## Finding the pressure that gives Mn (Fmmm) the wanted maximum atomic spin moment

Question: at which pressure does Mn (Fmmm) reach a maximum atomic spin moment of 1.23 μB, to within 0.02 μB? The answer comes from PBE calculations run in VASP 6.6.1. Keep in mind that results exist only at 0, 5, 10, 15 and 20 GPa.

The search begins at 0 GPa, with a result of 1.46 μB.

An extreme setting was tried first. The value there is too high. Only one direction is left open. Setting 10 GPa is run next. It yields 1.23 μB. This is close enough to the target of 1.23 μB, and the search ends after two runs.